**Net spin moment per atom of CrSb2 (Pnnm) as a function of thickness of a film with (010) faces**

Which thickness of a film with (010) faces gives CrSb2 (Pnnm) a net spin moment per atom of 1.37 μB, to within 0.02 μB? Calculations with PBE in VASP 6.6.1 are used to find out. Consider only 3.4, 6.9, 10.3 and 13.8 Å, since runs at any other setting are not possible here.

We begin at 10.3 Å and obtain 1.07 μB. Too low. To learn which way to move, a second run follows at 3.4 Å, giving 1.37 μB. The value is accepted. In total, two runs were made.